# Screening crystals of space group I4/mmm for a given mean nearest-neighbour distance

This section searches 8 crystals of space group I4/mmm for a mean nearest-neighbour distance of 2.442 Å within 0.020 Å, calculating one candidate after another with rev-vdW-DF2 in CP2K. The mean atomic mass of each candidate is already known and is listed below.

```
candidate  mean atomic mass (u)
HgI                      163.75
BaFe2P2                   62.19
Rh                       102.91
HgF                      109.79
ScAl8Cu4                  39.62
Al2GaN3                   27.62
HgCl                     118.02
HgBr                     140.25
```

The choice is guided by earlier results for crystals of space group I4/mmm, in which a higher mean atomic mass was mostly accompanied by a larger mean nearest-neighbour distance.

HgI is calculated first. Its mean nearest-neighbour distance is 2.759 Å.

Too high. Next: Rh, with a lower mean atomic mass (102.91 u). Result: 2.672 Å.

The result exceeds the target. The next candidate has a lower mean atomic mass: BaFe2P2 (62.19 u), giving 2.433 Å.

This is the crystal sought. The search is complete after three runs.